The aim is to find, among 10 elemental crystals, one whose basal-plane phonon-limited resistivity at 300 K comes to 30.10 μΩ cm, within 2.00 μΩ cm. I ran PBEsol in the unnamed plane-wave code for one candidate at a time.

From earlier calculations I already have the Drude plasma energy of every candidate. They are listed here:

```
candidate    Drude plasma energy (eV)
Au (I4/mmm)                       8.9
Pd (R-3m)                         6.1
Cu (hcp)                          8.8
Y (hcp)                           4.1
Mg (hcp)                          7.7
Ba (bcc)                          3.0
Lu (R-3m)                         3.6
Hf (hcp)                          4.2
Au (R-3m)                         8.7
Os (hcp)                          8.6
```

I chose candidates using a trend from earlier results for elemental crystals. Within this group, a higher Drude plasma energy is mostly accompanied by a lower basal-plane phonon-limited resistivity at 300 K. For the first candidate, Y, I obtained 71.15 μΩ cm. The result was above the target, so the next run was Os, with its higher Drude plasma energy of 8.6 eV. It gave 8.05 μΩ cm. From a linear estimate through the last two results, the target lies near a Drude plasma energy of 7.0 eV. The closest remaining candidate is Mg, at 7.7 eV. It gave 3.98 μΩ cm. Here Mg went the wrong way, contrary to the rule of thumb. Clearly more than the Drude plasma energy matters, and I went on from there. To bring the value up, I turned to a crystal with a lower Drude plasma energy. That was Hf, at 4.2 eV, which gave 30.61 μΩ cm. This crystal is the one I was looking for, so the search ends here.